## Finding the biaxial strain in the (001) plane that gives KF (rock salt) a set density

For KF (rock salt), the biaxial strain in the (001) plane that gives a density of 2.495 g/cm³, within 0.006 g/cm³, is sought with PBEsol calculations in VASP. Only the settings -1, 0, +1 and +2 % are available for runs.

Run one: 0 %, with 2.578 g/cm³.

The value so far is too high. Since stretching a crystal usually lowers its density, the next run uses +2 %, which gives 2.498 g/cm³. The result lies within tolerance, and the search is complete after two runs.